# Searching crystals that contain iron for a chosen density of states near the Fermi level

Which of 11 crystals that contain iron had a density of states near the Fermi level of 0.30 states/eV per atom, within 0.02 states/eV per atom? The density of states near the Fermi level was calculated for one candidate at a time with PBE in SIESTA 5.4.2. For each candidate, the mean atomic mass was known beforehand:

```
candidate           mean atomic mass (u)
Mn3FeSi4 (R3)                       41.6
GaFe3C (Pm-3m)                      49.9
Y2MnFeO6 (P4/mmm)                   38.5
La2FeMoPb2 (P-4m2)                 140.7
La2FeMoSi2 (P-4m2)                  81.0
Fe3Pt2 (P4/mmm)                    111.5
MnFeCo3Ni3 (P4mm)                   58.0
Ti2MnFe (P4/mmm)                    51.6
Fe2Co3Pt3 (P-4m2)                  109.2
FeNi3 (Cu3Au type)                  58.0
LiMnFeNi (Pmmm)                     44.1
```

For crystals that contain iron, earlier results suggested that a higher mean atomic mass usually meant a higher density of states near the Fermi level, so the search followed that lead. First came MnFeCo3Ni3, and its density of states near the Fermi level turned out to be 0.99 states/eV per atom. The value was too high, pointing to a lower mean atomic mass. The next candidate, Y2MnFeO6 with 38.5 u, gave 0.29 states/eV per atom. This was the crystal in question, since its value lay within the tolerance of the target.